At which pressure does the change in volume per atom of MoC (WC type) come to -2.934 %, within 0.100 %? Calculations with LDA, run in Quantum ESPRESSO, are used to find out. Runs can be carried out at 3, 6, 9 and 12 GPa, and nowhere in between.

Starting at 3 GPa, the result is -0.763 %. A value above the target from the first run, taken at an end of the range, leaves only one direction open. Next in that direction is 9 GPa, with a result of -2.203 %.

On a linear estimate from the two latest runs, the target lies near 12.0 GPa. The nearest setting is 12 GPa, giving -2.883 %. This lies within the tolerance, so the search ends here.